**Tuning the band gap of SnSe2 (P6_3mc) through the number of layers**

The question addressed by these r2SCAN+D3(BJ) calculations in VASP is at which number of layers the band gap of SnSe2 (P6_3mc) equals 0.79 eV, within a tolerance of 0.02 eV. Structural relaxation was carried out in advance with PBE+D3(BJ), and the values were calculated for those structures. Runs can be performed at 1, 2, 3 and 5 layers, and at no settings in between.

Starting from 2 layers, the first result is 0.89 eV. The value is above the target. Since one run alone does not indicate the direction, a second calculation follows at 1 layer, yielding 1.05 eV.

The last step went the wrong way, so the next run is at 5 layers, on the other side. It gives 0.61 eV. Since the results at 2 layers and 5 layers bracket the target, 3 layers is tried next and yields 0.78 eV. This meets the target of 0.79 eV within the tolerance, so the search stops after four runs.